The mean nearest-neighbour distance is to be calculated with PET-OMat-S in UPET 0.3.1, one crystal at a time, until one of 13 crystals of space group Cm is found with a value of 2.0167 Å, within 0.0300 Å.

The table gives the known mean atomic mass of all candidates.

```
candidate	mean atomic mass (u)
Co4NiCu5	61
TaNb3VN5	58
InB2PN2	33
MgZnSn2O6	42
NiCu2Pt	95
MgFeSe2	60
Mg3ZnCd2Te6	94
TiTa2W2	155
ZnCdHgTe3	127
Ga3In3Sb5As	103
BaMg2Al2	48
Si4GeC3	28
Nb5VN3	62
```

For crystals of space group Cm, earlier results suggest that the mean atomic mass and the mean nearest-neighbour distance mostly rise together. Candidates with a higher mean atomic mass are therefore expected to have a larger mean nearest-neighbour distance.

Candidate 1 is Co4NiCu5, giving 2.4577 Å. Since the value is too high, the next crystal should have a lower mean atomic mass. The choice is Si4GeC3, at 28 u, and it yields 1.9652 Å. A straight line through the last two results puts the target at a mean atomic mass of about 31 u. Of the remaining candidates, InB2PN2 comes nearest (33 u), and it gives 1.5768 Å. The rule of thumb fails for InB2PN2, whose result moved away from the target. The mean atomic mass is not all that counts, and further candidates are tried. Because the last result falls short of the target, TaNb3VN5 is taken next for its higher mean atomic mass of 58 u. Its result is 2.1742 Å. From the last two points, a straight line suggests a mean atomic mass of about 51 u. Among those left, BaMg2Al2 is closest at 48 u. Its result is 2.9365 Å. This runs against the rule of thumb: the result for BaMg2Al2 lies further from the target. The mean atomic mass is therefore not the only thing that matters, and the search proceeds. Because the last result exceeds the target, MgZnSn2O6 is taken next for its lower mean atomic mass of 42 u. Its result is 2.0094 Å. The result matches the target of 2.0167 Å within the tolerance, and this crystal is the one sought. The search ends after six runs.